We look for the biaxial strain in the (100) plane that brings the density of Si3Ge5 (Pmm2) to 4.26 g/cm³ within 0.01 g/cm³, calculating with Tersoff in LAMMPS. Within this protocol, a run can be made at each of -1.5, -0.75, 0, +0.75 and +1.5 %, and at no setting outside this list.

The first run, at -1.5 %, gives 4.40 g/cm³. Because stretching a crystal usually lowers its density, a result that is too high tells us which side to search next. The protocol takes 0 % and obtains 4.30 g/cm³. Assuming a straight-line dependence through the last two runs, the target would be met at about +0.60 %. At +0.75 %, the nearest available setting, the result is 4.25 g/cm³. The result lies close enough to the target of 4.26 g/cm³, and the search stops after three runs.